Candidates for a target mean nearest-neighbour distance among crystals of space group P3m1

Target: a mean nearest-neighbour distance of 2.591 Å, within 0.030 Å, among 14 crystals of space group P3m1. Each candidate is calculated separately with rev-vdW-DF2 in Quantum ESPRESSO.

For all candidates the mean atomic mass is available in advance, as listed below.

```
candidate,mean atomic mass (u)
MgGe2SnTe5,102.92
GeSnC2,53.84
W2Sn2Se7S,99.16
TaWTe3S,129.94
Pb3As4P2Cl4,86.54
Ge5Se7S3,67.48
Sn2Te5SeC,107.38
ZrGe2PbTe5,120.19
Si2GeC3,27.47
NbWSe3S,90.95
MoSeS,68.99
Mo4Te3SeS4,81.15
AlGe2SbS5,50.48
HfMoTe2S2,98.96
```

Trend for crystals of space group P3m1 from earlier results: higher mean atomic mass, mostly larger mean nearest-neighbour distance. The search follows this trend.

1. The first candidate is NbWSe3S. Its mean nearest-neighbour distance comes out as 2.529 Å.
2. The value is below the target. The next candidate, HfMoTe2S2, has a higher mean atomic mass (98.96 u) and gives 2.598 Å.

With a deviation from 2.591 Å inside the tolerance, this crystal is the one sought.